Which of 9 crystals that contain gallium had a formation energy of -2.2123 eV/atom, within 0.1000 eV/atom? The formation energy was calculated for one candidate at a time with PBEsol in Quantum ESPRESSO. The table below shows the volume per atom for every candidate, taken from earlier calculations.

| candidate | structure | volume per atom (Å³) |
|---|---|---|
| Al2GaInO6 | P-3m1 | 10.238 |
| La4Al3GaO12 | R-3 | 11.040 |
| AlGa3O6 | R3 | 9.441 |
| Mg2Sc2GaInC4 | I-42m | 15.085 |
| ScAlGaN3 | Cm | 11.963 |
| GaBiO3 | cubic perovskite | 11.419 |
| Al2Ga2As3P | Cm | 22.126 |
| Al3GaO6 | R32 | 8.877 |
| ZnGa2SiO6 | P4/mmm | 9.854 |

Previous calculations on crystals that contain gallium had shown a tendency for the formation energy to be higher when the volume per atom was larger. That tendency guided which candidate came next.

1. First came ZnGa2SiO6, and its formation energy turned out to be -1.1033 eV/atom.
2. That was too high, so the next candidate had a smaller volume per atom: Al3GaO6, with 8.877 Å³. It gave -2.8047 eV/atom.
3. A straight line through the last two results put the target at a volume per atom of about 9.217 Å³. Of the remaining candidates, AlGa3O6 came nearest, with 9.441 Å³, and it gave -2.2206 eV/atom.

AlGa3O6 met the target with -2.2206 eV/atom, after three runs.